Screening crystals of space group I-42m for a set value of effective hole mass

Using PBEsol in VASP 6.6.1, we calculate the effective hole mass of 12 crystals of space group I-42m one by one until one reaches 1.3 mₑ within 0.1 mₑ. Known minimum direct gap of the candidates, from earlier calculations:

```
candidate	minimum direct gap (eV)
ScAl2InO6	1.70
GaCd2CuS4	0.60
BaCaZr2O6	3.73
NaInCd2Se4	0.90
CsAg2PS4	1.79
LaScAl2O6	3.06
Mg2GaCuTe4	0.90
SrCaZr2O6	3.77
Al4SbAs2P	1.08
MgZn3Se4	1.52
Na2CdSnS4	2.08
Sc2ZrPbO6	2.71
```

The choice is guided by earlier results for crystals of space group I-42m: there, a larger minimum direct gap mostly means a larger effective hole mass.

The first calculation, for ScAl2InO6, gives 0.9 mₑ. The value falls short, so we choose a larger minimum direct gap. Sc2ZrPbO6, with 2.71 eV, gives 1.4 mₑ. That matches the target of 1.3 mₑ, so this crystal is the one sought. The search ends after two runs.